The aim is to find the biaxial strain in the (001) plane at which SrTi2PbO6 (P4/mmm) has a volume per atom of 12.071 Å³ to within 0.040 Å³, using PET-OMAD-S in UPET. The settings open to us are limited to -2.4, -1.2, 0, +1.2 and +2.4 %.

The run at 0 % comes out at 11.907 Å³. Because stretching a crystal usually gives it more volume, a result that is too low calls for a move towards +1.2 %. That run gives 12.096 Å³. That falls within the tolerance, which ends the search after two runs.